Calculations with PBE in the unnamed code are used to find the thickness of a film with (010) faces at which the mean nearest-neighbour distance of CrSb2 (Pnnm) comes to 2.731 Å, to within 0.002 Å. Calculations are available only at 3.4, 6.9, 10.3 and 13.8 Å.

Starting at 3.4 Å, the calculation gives 2.822 Å.
A value that is too high at the very edge of the range leaves only one direction open. Accordingly, 6.9 Å is tried next, with a result of 2.761 Å.
The target has not yet been reached, although the last step went the right way. The next calculation is carried out beyond the previous setting, at 13.8 Å, giving 2.731 Å.
This satisfies the tolerance. The search therefore ends, having required three runs in total.